Among 12 films that contain selenium, a crystal with a minimum direct gap of 1.92 eV, within 0.06 eV, is sought. The candidates are calculated individually with PBEsol in VASP.

Previous calculations give the following mean nearest-neighbour distances for the candidates.

| candidate | crystal structure | film | mean nearest-neighbour distance (Å) |
|---|---|---|---|
| Hg4TeSeS2(010) | Cm | 4.3 Å | 2.52 |
| MgSnPbSe3(11-20) | P3m1 | 4.1 Å | 2.67 |
| Sn4PbTe4Se(100) | I4/mmm | 4.4 Å | 2.91 |
| Pb4Te2SeS(010) | C2/m | 8.8 Å | 2.86 |
| Bi3SbTe5Se(010) | Cm | 4.3 Å | 2.78 |
| Zn3SeS2(11-20) | P3m1 | 5.8 Å | 2.29 |
| Sn2SeS(100) | Pmn2_1 | 8.2 Å | 2.62 |
| Zn2CdSeS2(11-20) | P3m1 | 7.9 Å | 2.34 |
| Ba2PbSe3(001) | – | 9 Å, Ba at the surface | 3.09 |
| SnPbSeS(11-20) | R3m | 8.4 Å | 2.70 |
| MgBeSe2(11-20) | P3m1 | 11.6 Å | 2.29 |
| MgZn2SeS2(11-20) | P3m1 | 7.8 Å | 2.32 |

Earlier results for films that contain selenium show that those with a larger mean nearest-neighbour distance mostly have a smaller minimum direct gap. This relation guides the choice of the next candidate.

1. Zn3SeS2(11-20) is calculated first. Its minimum direct gap is 2.29 eV.
2. Since the value exceeds the target, the next candidate has a larger mean nearest-neighbour distance. This is Hg4TeSeS2(010) (2.52 Å), which yields 1.24 eV.
3. A linear estimate places the target at a mean nearest-neighbour distance of about 2.37 Å. The closest remaining choice, Zn2CdSeS2(11-20) with 2.34 Å, returns 1.90 eV.

This crystal therefore meets the requirement, and the search concludes after three runs.